# Finding the biaxial strain in the (001) plane that gives Si3Ge2SnN8 (Pm) a chosen volume per atom

The question is which biaxial strain in the (001) plane gives Si3Ge2SnN8 (Pm) a volume per atom of 12.12 Å³, with a tolerance of 0.04 Å³. Runs with PBEsol in VASP settle it. Our calculations admit no settings other than -2.4, -1.2, 0, +1.2 and +2.4 %.

The search opens with a run at 0 %. It yields 11.93 Å³. So far the value is too low. Given that stretching a crystal usually gives it more volume, the search turns to +2.4 %, where the calculation yields 12.29 Å³.

The last two runs, joined by a straight line, point to roughly +1.3 %. We choose +1.2 %, the nearest available setting, and find 12.11 Å³. With this value inside the tolerance, the search stops. It takes three runs in all.